We want to find the pressure at which AlBN2 (Amm2) has a volume per atom of 11.284 Å³, give or take 0.020 Å³. The runs use rVV10 in the unnamed plane-wave code. The choice is limited to 0, 0.5, 1 and 1.5 GPa. Runs at other settings are not possible.

Our starting point is 0 GPa, which gives 11.462 Å³. The result so far is too high, and pressure lowers the volume per atom. On that basis the search continues with 1 GPa, which returns 11.129 Å³. A linear estimate from the last two runs puts the target near 0.53 GPa. We run at 0.5 GPa, the closest setting available, and get 11.286 Å³. This is within the tolerance, so the search ends here.